## Finding the thickness of a film with (110) faces that gives InAs (zinc blende) the wanted ionisation energy

The question is at which thickness of a film with (110) faces the ionisation energy of InAs (zinc blende) reaches 4.917 eV, within 0.004 eV. We answer it with PBE calculations in GPAW. We can only run the calculation at a fixed set of settings, namely 6.6, 10.9, 15.3 and 19.7 Å.

Our first setting is 19.7 Å, and it gives 4.824 eV. So the opening run was at the edge of the range, and it gave too low a value. There is no room to go further out, which means every remaining candidate is on one side. We take 15.3 Å next and get 4.836 eV. Right direction, not far enough. So we continue to 10.9 Å and get 4.856 eV. That step went the right way, but not far enough, so we go further, to 6.6 Å. It gives 4.914 eV. This is close enough to the target of 4.917 eV, and we can stop.